## Adjusting pressure to reach a target volume per atom in ZrO2 (fluorite)

The task is to find the pressure that brings the volume per atom of ZrO2 (fluorite) to 10.796 Å³ within 0.010 Å³. To this end, calculations were performed with rigid-ion Morse in LAMMPS. The runs are restricted to 0, 3, 6 and 9 GPa, and no other settings are available.

The initial run was made at 0 GPa and produced 11.008 Å³. It is established that pressure lowers the volume per atom. Given that the value so far is too high, the next setting to examine is 6 GPa, and its result is 10.802 Å³. This lies within the tolerance of the target, and the search is concluded after two runs.